Which of 12 crystals that contain tantalum has a volume per atom of 12.7 Å³, within 0.4 Å³? Candidates are run in turn with PBE in VASP.

The table below gives the mean atomic mass of every candidate, known in advance.

```
candidate  structure  mean atomic mass (u)
TaHg2P3       P6/mmm                   113
Ta2Bi2O        P-3m1                   159
Cs2TaGa       P6/mmm                   129
Ta2Hg         P6/mmm                   187
NaTa          P4/mmm                   102
Ta2Al3         P-3m1                    89
TaAl2N3       P6/mmm                    46
TaMo2C3         I4mm                    68
NaTaO2        I4/mmm                    59
TaAl2       fluorite                    78
Ta2NbO3         R-3m                    84
TaSi2             P1                    79
```

Guiding rule, from earlier results for crystals that contain tantalum: the mean atomic mass and the volume per atom mostly rise together, so a higher mean atomic mass points to a larger volume per atom.

First candidate: Ta2NbO3. Calculated volume per atom: 14.9 Å³. Above target. The next candidate, TaSi2, has a lower mean atomic mass of 79 u and returns 15.4 Å³. TaSi2 deviates from the expected trend: its value moved away from the target. Mean atomic mass alone does not determine the outcome. Continuing. Since the result is above target, TaMo2C3 is chosen for its lower mean atomic mass of 68 u. It gives 13.0 Å³. The search ends here with this crystal. Total: three runs.